### Finding a match for a given maximum zone-centre phonon frequency without LO shift in crystals of space group P-3m1

This memo tracks a search over 15 crystals of space group P-3m1. Target maximum zone-centre phonon frequency without LO shift: 164.68 cm⁻¹, within 20.00 cm⁻¹. Runs use PBEsol in SIESTA, one crystal at a time. Earlier calculations give the mean nearest-neighbour distance of each candidate:

| candidate | mean nearest-neighbour distance (Å) |
|---|---|
| SrAg2Te2 | 2.9457 |
| CsKBr2 | 3.3715 |
| Ba2TiSbS6 | 2.6501 |
| Nb2CN | 2.2055 |
| Pb3Te2Se | 3.1610 |
| Sr2MgS3 | 2.8339 |
| SrAg2Se2 | 2.8062 |
| TiMoN2 | 2.1312 |
| Cd2SnSe3 | 2.8659 |
| Sc3C2Cl | 2.3341 |
| SrAg2S2 | 2.6860 |
| SrAl2Si2 | 2.6485 |
| NbMoN2 | 2.1823 |
| Cs3As2Cl9 | 2.6893 |
| KAu3Se2 | 2.6834 |

The choice follows a trend seen in earlier results. For crystals of space group P-3m1, those with a larger mean nearest-neighbour distance mostly have a lower maximum zone-centre phonon frequency without LO shift.

1. We start with SrAg2S2. Result: 260.34 cm⁻¹.
2. Too high. We choose Cd2SnSe3, with a larger mean nearest-neighbour distance of 2.8659 Å. It gives 171.83 cm⁻¹.

This is the crystal that was looked for. The search ends after two runs.